The task: find, among 11 crystals that contain rubidium, one with a shear modulus of 124.6 GPa, to within 4.0 GPa. Each candidate is calculated separately with PET-OMAD-S in UPET.

Here is the volume per atom for each candidate, taken from earlier calculations.

\begin{tabular}{lrr}
\hline
candidate & structure & volume per atom (Å³) \\
\hline
RbKW2O6 & Fm-3m & 12.2 \\
Rb2TaNbO6 & Fm-3m & 13.0 \\
Rb3AgBr4 & Pm-3m & 35.3 \\
RbI & rock salt & 48.5 \\
Rb2SnI6 & Fm-3m & 41.7 \\
RbBrO3 & R3m & 17.8 \\
CsRbCd8As6 & P2/m & 27.0 \\
RbKCl2 & P4/mmm & 32.9 \\
CsRbSnI6 & F-43m & 42.2 \\
RbLiH2 & P4/mmm & 18.9 \\
CsRb3F4 & Pm-3m & 23.3 \\
\hline
\end{tabular}

Earlier results for crystals that contain rubidium show that a larger volume per atom mostly goes with a lower shear modulus. This guides the choice. First candidate: CsRb3F4. Result: 13.5 GPa. The result is below the target. Next: a crystal with a smaller volume per atom, namely RbKW2O6 (12.2 Å³). Result: 123.5 GPa. So the search ends with this crystal, close enough to 124.6 GPa.